We seek the strain along [100] under uniaxial stress at which the uniaxial stress of MnInO3 (Cm) comes to 1.657 GPa, within 0.400 GPa. Each run is a calculation with PBEsol in VASP. The available runs are limited to -2.4, -1.2, +1.2 and +2.4 %.

The search starts at -2.4 %, where the value is -3.601 GPa. The value so far is too low. It is known that more stretching needs more tensile stress. The next setting is therefore +1.2 %, on the side this points to. It gives 1.864 GPa. This lies within the tolerance. The search ends here.